Problem: find one of 8 crystals of space group P4/nmm with a bulk modulus of 40.5 GPa, allowing 1.0 GPa. Calculations use PBEsol in GPAW, one candidate at a time. The mean nearest-neighbour distance of each candidate is known from earlier calculations and is listed below.

<table>
<tr><th>candidate</th><th>mean nearest-neighbour distance (Å)</th></tr>
<tr><td>HfSiTe</td><td>2.7466</td></tr>
<tr><td>CsCdP</td><td>2.9686</td></tr>
<tr><td>KCdBi</td><td>3.2054</td></tr>
<tr><td>CsKS</td><td>3.1983</td></tr>
<tr><td>KMgBi</td><td>3.2012</td></tr>
<tr><td>SrCdSbF</td><td>2.7098</td></tr>
<tr><td>HfNbC2</td><td>2.2287</td></tr>
<tr><td>NaAgSe</td><td>2.8263</td></tr>
</table>

The choice is guided by a trend seen in earlier results for crystals of space group P4/nmm: a larger mean nearest-neighbour distance mostly comes with a lower bulk modulus.

The first run concerns HfNbC2 and gives 286.2 GPa. The result exceeds the target. We therefore choose CsKS, whose mean nearest-neighbour distance is larger (3.1983 Å), and obtain 18.4 GPa. This is too low, so a crystal with a smaller mean nearest-neighbour distance is tried next: CsCdP, whose mean nearest-neighbour distance is 2.9686 Å. It gives 22.7 GPa. The result falls short of the target. We therefore choose NaAgSe, whose mean nearest-neighbour distance is smaller (2.8263 Å), and obtain 40.8 GPa. The result meets the target of 40.5 GPa, so this is the crystal that was looked for.